# The mean nearest-neighbour distance of crystals of space group C2/m that contain chlorine: selecting a candidate with a desired value

Among 8 crystals of space group C2/m that contain chlorine, a crystal is sought with a mean nearest-neighbour distance of 2.62 Å, within a tolerance of 0.01 Å. The mean nearest-neighbour distance of each candidate is calculated in turn with PBE+D3(BJ), using Quantum ESPRESSO.

The mean atomic mass of each candidate, already known, is listed in the following table.

| candidate | mean atomic mass (u) |
|---|---|
| AuBiCl4 | 91 |
| ZnCd3Cl8 | 57 |
| CuCl2 | 45 |
| CuAsCl4 | 47 |
| InAgCl4 | 61 |
| Mg2BrCl3 | 39 |
| CdHgCl4 | 76 |
| CuBiCl4 | 69 |

Earlier results for crystals of space group C2/m that contain chlorine show that those with a higher mean atomic mass mostly have a larger mean nearest-neighbour distance, and this guides the choice of candidates. The first calculation, for AuBiCl4, gives a mean nearest-neighbour distance of 2.70 Å. Being too high, this value points to a crystal with a lower mean atomic mass. CdHgCl4, with 76 u, is calculated next and gives 2.67 Å. A straight line through the last two results places the target at a mean atomic mass of about 51 u. Of the remaining candidates, CuAsCl4 comes closest, with 47 u, and gives 2.49 Å. A linear estimate from the last two results suggests a mean atomic mass of roughly 68 u. Among the candidates left, CuBiCl4 (69 u) is nearest, and its calculation yields 2.62 Å. This crystal thus satisfies the criterion, and the search ends here.